At which biaxial strain in the (001) plane does the mean nearest-neighbour distance of PdSb2 (C2/c) come to 2.5711 Å, within 0.0010 Å? Calculations with PBEsol in Quantum ESPRESSO 7.5 give the answer. Results can be looked up for the settings -3.6, -2.4, -1.2 and 0 %, but not for any intermediate setting.

A first calculation at -2.4 % yields 2.5765 Å. At this point the result is too high. It is known that stretching a crystal usually moves its atoms apart. The search therefore continues with -3.6 %, and the value becomes 2.5714 Å. Since this is within the tolerance, the search is complete.